Target density of ZnCdHgS3 (P3m1): scan over biaxial strain in the (0001) plane

Calculations with PBE in GPAW 26.7.0 were run for ZnCdHgS3 (P3m1) to find the biaxial strain in the (0001) plane giving a density of 5.34 g/cm³, within 0.01 g/cm³. Only the settings -2, -1, 0, +1 and +2 % were accessible to the calculations.

Starting at -1 %, the calculation returned 5.48 g/cm³. The value at that point was too high. Since stretching a crystal usually lowers its density, the next run used 0 %, which gave 5.41 g/cm³.

A straight line through the last two runs reached the target at about +1.0 %. The nearest available setting was +1 %, which gave 5.34 g/cm³. That met the target: at +1 %, the result was 5.34 g/cm³, after three runs in total.